At which thickness of a film with (110) faces does the band gap of ZnTe (zinc blende) reach 1.780 eV, within 0.040 eV? We answer this with calculations using RPBE in GPAW 26.7.0. The crystal structures were relaxed beforehand with a different method, PBEsol. Only the following settings can be used in a run: 4.3, 8.6, 12.9 and 17.2 Å.

Starting at 12.9 Å, the calculation gives 1.896 eV. This is too high. One run does not show which direction to go, so a second run is made at 17.2 Å. It gives 1.807 eV. This result is within the tolerance, and the search ends after two runs.